Calculations with PBEsol, run in VASP, can tell us at which biaxial strain in the (0001) plane the mean nearest-neighbour distance of Li4NCl (R-3m) comes to 2.0731 Å, within a tolerance of 0.0007 Å. Only the following settings can be computed: -1, -0.5, 0, +0.5 and +1 %.

A first calculation at 0 % yields 2.0680 Å.

It is known that stretching a crystal usually moves its atoms apart. Because the result obtained so far is too low, the next run uses +0.5 %, and it yields 2.0716 Å.

That was a move in the right direction, though it fell short. Going further, to +1 %, gives 2.0752 Å.

No available setting hits the target. The neighbouring settings +0.5 % and +1 % bracket 2.0731 Å, yet both results miss it by more than the tolerance allows. The nearest is +0.5 %, which gives 2.0716 Å, and a linear estimate between them places the target at roughly +0.71 %.